The goal is an in-plane stress of 3.84 GPa for LiTaO3 (R3c), within 0.80 GPa. We vary the biaxial strain in the (11-20) plane and calculate each setting with LDA in SIESTA 5.4.2. We pick the answer from -2.4, -1.2, +1.2 and +2.4 %, because those are the only settings we can run.

At −2.4 %, the first calculation yields −8.16 GPa.

The current value is too low. Physics tells us that more stretching needs more tensile stress. On that basis we pick −1.2 % next and get −3.99 GPa.

The linear estimate from the last two runs points to about +1.1 %, so we run the nearest setting, +1.2 %, and get 3.61 GPa.

With this result inside the tolerance, the search is complete.